Searching among crystals of three elements for a chosen band gap

The task is to find, among 16 crystals of three elements, one with a band gap of 2.34 eV, give or take 0.20 eV. Candidates are calculated one by one with HSE06 in VASP.

The table that follows sets out the mean nearest-neighbour distance for each candidate, taken from earlier calculations.

| candidate | structure | mean nearest-neighbour distance (Å) |
|---|---|---|
| Ca7MgC16 | Fmmm | 1.65 |
| Zn3Se2S | P3m1 | 2.41 |
| NbAlO4 | P2_12_12 | 1.91 |
| Ga4BiAs3 | P-43m | 2.51 |
| Al2AsP | Pmn2_1 | 2.39 |
| Zn6Te5S | P31m | 2.53 |
| SnPbTe2 | R3m | 3.06 |
| Li3TaO4 | I-43m | 1.97 |
| SnPb3F12 | P4/mmm | 2.07 |
| GaAl3N4 | P3m1 | 1.90 |
| Mg2PN3 | Cmc2_1 | 1.77 |
| W3MoO12 | I4mm | 1.81 |
| GaInS2 | R3m | 2.55 |
| ScBN2 | P3m1 | 1.69 |
| TiNiGe | half-Heusler | 2.43 |
| InAlN2 | Pna2_1 | 1.95 |

The choice is guided by what earlier results show for crystals of three elements: those with a larger mean nearest-neighbour distance mostly have a smaller band gap.

First up is GaAl3N4: its band gap comes out at 4.77 eV.

The last result is too high. Going to a larger mean nearest-neighbour distance means Ga4BiAs3, with 2.51 Å, and its result is 0.32 eV.

The last result is too low. Going to a smaller mean nearest-neighbour distance means SnPb3F12, with 2.07 Å, and its result is 3.37 eV.

To bring the value down, the next choice has a larger mean nearest-neighbour distance: Al2AsP, at 2.39 Å, giving 2.35 eV.

With that result, the search has found its crystal, after four runs.